Sequential PBEsol calculations in GPAW 26.7.0 are used to identify, among 8 crystals that contain indium, a crystal with a formation energy of -1.4379 eV/atom within 0.0500 eV/atom.

The mean atomic mass of each candidate is known beforehand and listed below.

| candidate | mean atomic mass (u) |
|---|---|
| In2O3 (C2/c) | 56 |
| InFeCo2 (Heusler) | 72 |
| In4Cu3Au (P3m1) | 106 |
| InGe (NiAs type) | 94 |
| AlIn4As3P2 (C2) | 77 |
| NaInICl (P4/mmm) | 75 |
| In6SbAsP4 (Pm) | 84 |
| InCoCuAg (P3m1) | 86 |

Candidates are ordered using a trend found earlier for crystals that contain indium, in which a higher mean atomic mass mostly goes with a higher formation energy.

Initial candidate: InCoCuAg, with 0.1818 eV/atom. The next candidate, InFeCo2, has a lower mean atomic mass of 72 u, chosen because the last result was too high. Its result is 0.0512 eV/atom. Since the result is too high, the next candidate has a lower mean atomic mass. In2O3, with 56 u, gives -1.4176 eV/atom. The crystal therefore matches the target of -1.4379 eV/atom within tolerance, after three runs.